Choice of biaxial strain in the (010) plane for a target mean nearest-neighbour distance of Ge4SnTe4Se (Cm)

Target: a mean nearest-neighbour distance of 2.7546 Å for Ge4SnTe4Se (Cm), within 0.0010 Å. The biaxial strain in the (010) plane is varied, and each run is calculated with r2SCAN in VASP. Only the settings -2, -1, 0, +1 and +2 % are accessible to the calculations.

At 0 %, the first run yields 2.7698 Å. The current value is too high, and stretching a crystal usually moves its atoms apart. The search therefore moves to -1 %, which yields 2.7621 Å. A straight line through the last two runs reaches the target at about -2.0 %. The nearest available setting, -2 %, gives 2.7546 Å. With the target of 2.7546 Å met within tolerance, no further run is needed. The search took three runs.

The table lists every run above in the order carried out.

| strain (%) | mean nearest-neighbour distance (Å) |
|---|---|
| 0 | 2.7698 |
| -1 | 2.7621 |
| -2 | 2.7546 |